Tuning the strain normal to the plane of Al2GaIn3N6 (Cm) by biaxial strain in the (001) plane

Using VASP 6.6.1 with PBEsol, runs at several values of the biaxial strain in the (001) plane are made until the strain normal to the plane of Al2GaIn3N6 (Cm) is within 0.2 % of 1.9 %. Runs are available only at the following settings: -2.4, -1.2, +1.2 and +2.4 %.

The first calculation is done at +2.4 % and comes out at −2.0 %. Going to −1.2 % is the natural next step, because the value is too low and a crystal that is stretched in a plane usually gets thinner across it. The run at −1.2 % gives 1.0 %.

From a straight line through the two latest results, the target should be reached at roughly −2.3 %. At −2.4 %, the nearest setting available, the result is 2.0 %. That is within the tolerance, so the search ends here.